**Picking one of the crystals of three elements by its minimum direct gap**

Using HSEsol in VASP, we calculate the minimum direct gap of 12 crystals of three elements, one at a time, until we find one at 2.32 eV within 0.07 eV. The structures used here come from an earlier relaxation with rev-vdW-DF2. The table below lists the mean atomic mass of each candidate, which is already known.

```
candidate          mean atomic mass (u)
W2SeS3 (P2_1/m)                    90.5
AlSiTe (R-3m)                      60.9
GaInS2 (Cm)                        62.2
BePbS2 (P3m1)                      70.1
HgCdTe2 (C2/m)                    142.1
TiAsI (P3m1)                       83.2
GeBi4Te7 (P-3m1)                  150.1
GaInSe2 (Cm)                       85.6
CdPbTe2 (P-3m1)                   143.7
Ge2Sb2S5 (P-3m1)                   61.0
MgSn3O4 (I4mm)                     55.6
Mo2Te3Se (P2_1/m)                 108.9
```

For crystals of three elements, earlier results point to an opposite trend: a higher mean atomic mass mostly means a smaller minimum direct gap. That trend guides our choice. Our first calculation is for HgCdTe2, with a result of 0.31 eV. That is too low, so next we take a crystal with a lower mean atomic mass: AlSiTe, whose mean atomic mass is 60.9 u. It gives 1.83 eV. The value lies below the target, so we turn to MgSn3O4, whose mean atomic mass of 55.6 u is lower. It comes out at 2.30 eV. This is the crystal we were looking for.